Finding the strain along [1-100] under uniaxial stress at which MoP (P6_3/mmc) has a given volume per atom

We want the volume per atom of MoP (P6_3/mmc) to be 14.32 Å³, within 0.02 Å³. The question is which strain along [1-100] under uniaxial stress gives this. Calculations with r2SCAN in the unnamed code answer it. The allowed settings are -3, -1.5, 0, +1.5 and +3 %. We cannot run a calculation at any other setting.

We start at +3 %. The result is 14.67 Å³.

The value so far is too high. We know that stretching a crystal usually gives it more volume. So the next setting is 0 %, on the side this points to. It gives 14.44 Å³.

Draw a straight line through the last two results. It meets the target near -1.6 %. We run at -1.5 %, the closest setting. The result is 14.32 Å³.

The result lies within the tolerance. We are done after three runs.